This example searches 12 films with (001) faces for an ionisation energy of 7.647 eV, within 0.100 eV. Using GPAW with HSE06@PBE, we calculate the candidates one by one. Before these calculations, the structures had been relaxed with another method, PBEsol.

Each candidate's band gap has been calculated before, and the values are summarised below.

| candidate | crystal structure | film | band gap (eV) |
|---|---|---|---|
| MgSiO3(001) | C2/c | 4.9 Å | 5.097 |
| SiGeN2O(001) | P2_1 | 14.4 Å | 4.230 |
| Li3Ag2I5(001) | – | 15 Å, Ag at the surface | 1.905 |
| NaBr(001) | rock salt | 14.8 Å | 5.367 |
| SrO(001) | rock salt | 12.8 Å | 3.837 |
| SrS(001) | rock salt | 14.9 Å | 3.504 |
| ZrO2(001) | rutile | 4.8 Å | 4.364 |
| SnS2(001) | Fd-3m | 5.2 Å | 2.302 |
| MgZn2O3(001) | Immm | 18.0 Å | 2.632 |
| PtI2(001) | P2_1/c | 6.7 Å | 0.857 |
| ZrGeO4(001) | I4_1/a | 7.9 Å | 5.699 |
| BaSiN2(001) | Cmce | 11.3 Å | 3.074 |

For films with (001) faces, a larger band gap has mostly gone together with a higher ionisation energy in earlier results. We use this to decide which candidate to try. The search starts with MgSiO3(001), which gives 7.122 eV. That is too low, so the next candidate should have a larger band gap: ZrGeO4(001), at 5.699 eV. It gives 8.835 eV. Joining the last two results with a straight line points to a band gap near 5.282 eV. The closest remaining candidate is NaBr(001), at 5.367 eV, which yields 7.190 eV. After three runs, it is worth taking stock. The rule behind the search, together with the values computed so far, places the wanted band gap between 5.367 eV and 5.699 eV. None of the candidates left to try has a value in that interval, so the search stops at this point. Of the crystals computed, NaBr(001) came closest, at 7.190 eV.